# Finding the biaxial strain in the (0001) plane that gives Al2AsP (R3m) a target mean nearest-neighbour distance

This section searches for the biaxial strain in the (0001) plane at which Al2AsP (R3m) has a mean nearest-neighbour distance of 2.3902 Å, within 0.0010 Å. The runs use MACE-MPA-0 in MACE 0.3.16. The data set covers -1.5, -0.75, 0, +0.75 and +1.5 % and no intermediate settings.

First, at -0.75 %: 2.3969 Å.

It is known that stretching a crystal usually moves its atoms apart. With the current value too high, the next setting is -1.5 %, and it gives 2.3907 Å.

This is within the tolerance, so the search ends here.